### Mean nearest-neighbour distance of PtRu (P4/mmm) as a function of biaxial strain in the (001) plane

Search log for PtRu (P4/mmm): which biaxial strain in the (001) plane gives a mean nearest-neighbour distance of 2.6761 Å, with a tolerance of 0.0030 Å? Each point is a PET-OMAD-S calculation in UPET. Runs can be done at -1.6, -0.8, 0, +0.8 and +1.6 % only.

Starting point −1.6 % yields 2.6558 Å. Because stretching a crystal usually moves its atoms apart, a value that is too low means stepping toward −0.8 %. Result: 2.6774 Å. That is within tolerance, so the search stops here. Exactly 2.6761 Å would correspond to about −0.848 %, interpolated between runs.